**Matching a defect formation energy specification within point defects in crystals that contain arsenic**

Target: a defect formation energy of 3.75 eV, within 0.20 eV, among 15 point defects in crystals that contain arsenic. Each candidate is calculated in turn with LDA in CP2K 2026.2.

Below are the candidates with their maximum shift of a host atom, obtained in earlier calculations.

```
candidate    crystal structure                                                       defect  max. shift of a host atom (Å)
AlAs               zinc blende                                 As vacancy, cell of 53 atoms                          0.208
Al2In3As4P                 R3m            P-on-As antisite (next to 4 In), cell of 30 atoms                          0.066
AsP                          –      As-on-P antisite (site 3 of 3), sheet, cell of 36 atoms                          0.109
In6As5P                   P3m1                   In vacancy (site 1 of 6), cell of 35 atoms                          0.576
GaIn4AsP4                  R3m             As-on-P antisite (site 1 of 4), cell of 30 atoms                          0.074
GaAs               zinc blende                          As-on-Ga antisite, cell of 32 atoms                          0.132
AlGa2BAs4                 P3m1             B-on-Ga antisite (site 1 of 2), cell of 32 atoms                          0.294
FeSbAs                  Pmn2_1                                 Fe vacancy, cell of 23 atoms                          0.128
Al2SbAs                  P-4m2                          Sb-on-As antisite, cell of 32 atoms                          0.143
Al3SbAs2                  Imm2  As-on-Al antisite (next to 2 As and 2 Sb), cell of 30 atoms                          0.191
AlGa2SbAs2                Imm2                                 Al vacancy, cell of 29 atoms                          0.506
In3AsPN                   P3m1                                  P vacancy, cell of 23 atoms                          0.915
Al4SbAs2P                P-42m                          As-on-Sb antisite, cell of 64 atoms                          0.133
Al12Sb2AsP9                 Cm             P-on-Al antisite (site 8 of 8), cell of 24 atoms                          0.096
Ga2InAsP2                   Cm                                 In vacancy, cell of 35 atoms                          0.313
```

As earlier results for point defects in crystals that contain arsenic show, a larger maximum shift of a host atom usually means a higher defect formation energy. Candidates are chosen with this in mind.

A first calculation for the P-on-As antisite in Al2In3As4P returns -0.09 eV.

The value is below target. A larger maximum shift of a host atom should help, so the In vacancy in In6As5P (maximum shift of a host atom 0.576 Å) was run next and gives 3.94 eV.

This is the crystal the search was looking for, so it ends here.